We seek, among 11 crystals of space group Cmmm that contain oxygen, a crystal whose density is 6.23 g/cm³ to within 0.10 g/cm³. Each candidate is calculated in turn using r2SCAN in the unnamed code. The mean atomic mass is already known for each candidate:

```
candidate     mean atomic mass (u)
Bi4TeSeO4                    110.6
ZrNb2Pb3O9                    69.5
Ba4MgZr5O15                   50.8
Ba2SrTi3O9                    43.3
GaMoO4                        38.3
Sr3Zr2SnO9                    47.2
ZrHfO4                        55.6
InMoO4                        45.8
WSiO4                         46.0
Sr2Cu3O5                      44.6
Ba2SrZr2SnO9                  53.8
```

For crystals of space group Cmmm that contain oxygen, earlier results indicate that the density is mostly higher where the mean atomic mass is higher. The choice of candidates follows this trend. A first calculation, for Sr3Zr2SnO9, yields a density of 5.61 g/cm³. The result is below target, so a higher mean atomic mass is called for. ZrHfO4 has 55.6 u and comes out at 7.26 g/cm³. The line through the two most recent results reaches the target near a mean atomic mass of 50.4 u. We take Ba4MgZr5O15 (50.8 u) and obtain 5.78 g/cm³. Linear estimate from the last two points: a mean atomic mass of about 52.3 u. The closest remaining candidate is Ba2SrZr2SnO9, at 53.8 u, which gives 6.21 g/cm³. The target is met by Ba2SrZr2SnO9, which gives 6.21 g/cm³. This required four runs.